A minimum direct gap of 1.32 eV, within 0.10 eV, was sought among 10 crystals that contain gallium by calculating one candidate at a time with PBEsol in VASP 6.6.1. The following table gives the mean nearest-neighbour distance of the candidates, taken from earlier calculations.

| candidate | structure | mean nearest-neighbour distance (Å) |
|---|---|---|
| AlGaInN3 | C2/m | 2.11 |
| Sc2GaBiO6 | Cm | 2.04 |
| YSc2Ga2N5 | Immm | 2.17 |
| Y3AlGaN5 | Cm | 2.14 |
| AlGaB2N4 | Amm2 | 1.69 |
| MgScGaO4 | R3m | 1.97 |
| Ga3AsP2 | Imm2 | 2.37 |
| Ga5SbAs2P2 | Cm | 2.40 |
| AlGaAsP | Pmc2_1 | 2.38 |
| GaBP2 | Ima2 | 2.08 |

In the search, use was made of the tendency, seen in earlier results for crystals that contain gallium, of a larger mean nearest-neighbour distance to go mostly with a smaller minimum direct gap.

1. For Sc2GaBiO6, the first candidate, the calculation gave 2.39 eV.
2. A crystal with a larger mean nearest-neighbour distance was needed after this high value, and YSc2Ga2N5, at 2.17 Å, was calculated, giving 0.94 eV.
3. By a linear estimate from the two latest results, the target corresponds to a mean nearest-neighbour distance of about 2.14 Å. The closest remaining candidate, Y3AlGaN5 at 2.14 Å, yielded 1.35 eV.

This crystal was therefore identified as the one sought, after three runs.